This study identifies, by calculation, the share of P replaced by N required for the mean nearest-neighbour distance of ZrP (rock salt) to equal 2.6173 Å within 0.0200 Å. All runs use PBEsol as implemented in VASP. The search is restricted to the discrete settings 0, 25, 50, 75 and 100 %.

At 100 %, the first run returns 2.2771 Å. Because the first run, performed at the limiting setting, fell short of the target, the search is confined to one side, and 75 % is evaluated next, yielding 2.3780 Å. A linear estimate based on the last two runs places the target near 16 %. The closest setting available is 25 %, which yields 2.5483 Å. From a linear estimate through the last two points, the target should lie at roughly 5 %. At 0 %, the closest available setting, we obtain 2.6183 Å. The target is reproduced within the tolerance, and the search terminates at this point.